The strain along [110] under uniaxial stress at which AlAs (zinc blende) reaches a target band gap

The question here is which strain along [110] under uniaxial stress gives AlAs (zinc blende) a band gap of 1.11 eV, to within 0.02 eV. Calculations with PBEsol, run in VASP, are used to answer it. We can perform runs at -3.6, -2.4, -1.2 and 0 %, but at no other settings.

A first calculation at 0 % returns 1.34 eV. The value obtained at the extreme setting used first is too high. This leaves only the settings on one side to be examined, beginning with −2.4 %, for which the calculation gives 1.12 eV. That is within the tolerance, and no further run is needed.